For Si (Ia-3), we look for the biaxial strain in the (001) plane that brings the volume per atom to 17.736 Å³, within 0.050 Å³. The runs are done with PET-OMAD-S in UPET 0.3.1. Runs can only be done at -2, -1, 0, +1 and +2 %. Nothing in between is available.

We start at 0 % and obtain 17.963 Å³. So far the result is too high. It is known that stretching a crystal usually gives it more volume. This points to −2 % as the next setting, and it gives 17.517 Å³. The linear estimate from the last two runs puts the target near −1.0 %. We run at −1 %, the closest setting, and obtain 17.737 Å³. That is close enough to the target of 17.736 Å³, so the search stops here after three runs.

The table lists all runs described above, in the order in which they were made.

| strain (%) | volume per atom (Å³) |
|---|---|
| 0 | 17.963 |
| −2 | 17.517 |
| −1 | 17.737 |